Which biaxial strain in the (10-10) plane gives MnTe (wurtzite) a mean nearest-neighbour distance of 2.767 Å, within 0.001 Å? Runs with SevenNet-0 in SevenNet 0.13.0 settle this. The available settings are -1, 0, +1 and +2 %. Runs cannot be performed anywhere else.

We start at -1 % and obtain 2.753 Å.

At present the value is too low. It is known that stretching a crystal usually moves its atoms apart, so the search moves to +1 %. This gives 2.767 Å. That lies within the tolerance, and the search is complete after two runs.